Target: an in-plane stress of -0.7 GPa (tolerance 0.1 GPa) for CsCaCl3 (cubic perovskite), adjusted through the biaxial strain in the (110) plane. Method: PBE, VASP. Within this data set, the setting takes the values -3, -1.5, +1.5 and +3 % only.

At +1.5 %, the first calculation yields 0.6 GPa. Because more stretching needs more tensile stress and the present value is too high, setting -1.5 % was taken next. It gave -0.7 GPa. This is within the tolerance, and the search ends after two runs.